The question was which of 12 crystals that contain aluminium has a Young's modulus of 110.1 GPa, within 4.0 GPa. The Young's modulus was calculated with SevenNet-0 in SevenNet, for one candidate at a time. For each candidate the mean nearest-neighbour distance was known beforehand from earlier calculations, as shown in the following table.

```
candidate             mean nearest-neighbour distance (Å)
ZrMnAlCo (F-43m)                                    2.650
Al2CoRh (P4/mmm)                                    2.524
YAlInN3 (Cm)                                        2.038
Mn2AlSb (P2_1)                                      2.562
Al2Cu (antifluorite)                                2.498
ScAlBi2O6 (R3)                                      2.034
AlGa3Cd2S8 (C2)                                     2.332
Sc2AlCu3O6 (C2/m)                                   1.905
ZnAlFe2Co4 (P4/mmm)                                 2.478
Mn5Al2 (R-3m)                                       2.424
Ta3NbAl12 (Im-3m)                                   2.825
Li3Al2Bi2 (C2/m)                                    2.787
```

Among crystals that contain aluminium, earlier results indicate that the Young's modulus is mostly lower where the mean nearest-neighbour distance is larger. This served as a guide in the search.

The first calculation was done for ZnAlFe2Co4 and gave a Young's modulus of 183.2 GPa. Too high a result was obtained, and the next candidate, Ta3NbAl12, was picked for its larger mean nearest-neighbour distance of 2.825 Å. Its result is 49.2 GPa. The last two results, joined by a straight line, reach the target at a mean nearest-neighbour distance of about 2.667 Å. The candidate nearest to this, ZrMnAlCo (2.650 Å), gave 82.2 GPa. By a linear estimate through the last two results, the target lies at a mean nearest-neighbour distance of about 2.502 Å. Among the remaining candidates, Al2Cu is closest, at 2.498 Å, and gave 85.0 GPa. No crystal meeting the criteria was identified in four runs. A mean nearest-neighbour distance in the range 2.478 Å to 2.498 Å is indicated by the results and by the rule used for the search, but no candidate that has not yet been tried lies in that range. The best result, 85.0 GPa, was obtained for Al2Cu.